Among 15 crystals that contain zinc, one with a Young's modulus of 215.8 GPa, within 8.0 GPa, is to be found. Candidates are calculated one by one with SevenNet-l3i5 in SevenNet. We start from known values. The volume per atom of each candidate has been calculated before, and the table shows the results.

```
candidate	structure	volume per atom (Å³)
ZnAl4SnO8	C2/m	10.9
MgZnCd2S4	P3m1	23.9
CaZnO2	R3m	15.1
MgSc4ZnO8	F-43m	12.2
MgZnCd2O4	Amm2	14.5
ZnCdNiSn	P3m1	19.6
Mg5Zn2O7	Immm	9.8
Na6ZnAl2	C2/m	27.7
ZnCdSn2O4	P4/mmm	14.4
Sc2ZnPbO6	P-6m2	13.0
Zn3CdO4	Cm	13.5
Mg4ZnO5	R-3m	9.8
Zn3Sn2O5	Imm2	15.0
Mg2ZnGeO4	P4mm	12.3
Zn3AlGa2In3O12	Cm	12.0
```

We can be guided by a trend seen before in crystals that contain zinc: those with a larger volume per atom mostly have a lower Young's modulus.

Our first choice is ZnCdNiSn, which gives 42.4 GPa. The value falls short, which points to a crystal with a smaller volume per atom. For Mg4ZnO5 (volume per atom 9.8 Å³) the calculation yields 214.8 GPa. The result fits the target of 215.8 GPa, so this is the crystal we wanted. In all, the search took two runs.